We want to find the biaxial strain in the (001) plane at which the volume per atom of MnNi5Pt6 (P4/mmm) reaches 13.73 Å³, within 0.01 Å³. To answer this, we run PBE calculations in VASP 6.6.1. We are restricted here to a fixed set of settings, namely -1, 0, +1 and +2 %.

The first run, at 0 %, gives 13.64 Å³. We know that stretching a crystal usually gives it more volume. With the current value too low, this points to +2 % as the next setting, and the run there gives 13.81 Å³. Fitting a straight line to the last two points, we expect the target at roughly +1.1 %. The closest available choice, +1 %, yields 13.73 Å³. The result is within the tolerance of the target value, so no further runs are needed. In total the search took three runs.